**Finding the share of Si replaced by C that gives Si (diamond) the right volume per atom**

To settle which share of Si replaced by C yields a volume per atom of 20.12 Å³ for Si (diamond), within 0.70 Å³, a series of WC calculations was run in SIESTA 5.4.2. Runs are available at 0, 37.5, 50, 87.5 and 100 % and at no other settings.

Starting at 87.5 %, the calculation returns 6.95 Å³. Since the value is too low and the direction is not yet known, a second run is made at 100 %. It yields 5.76 Å³. That moved away from the target, so the search turns around and tries 50 % on the other side, obtaining 10.51 Å³.

That moved in the right direction without quite getting there, and a run further on at 37.5 % gives 12.70 Å³. The last step went the right way but not far enough, so the next run goes further, to 0 %. It gives 20.39 Å³. That is within the tolerance, so the search ends there, after five runs. Judging by interpolation between the runs, exactly 20.12 Å³ lies at around 1.3 %.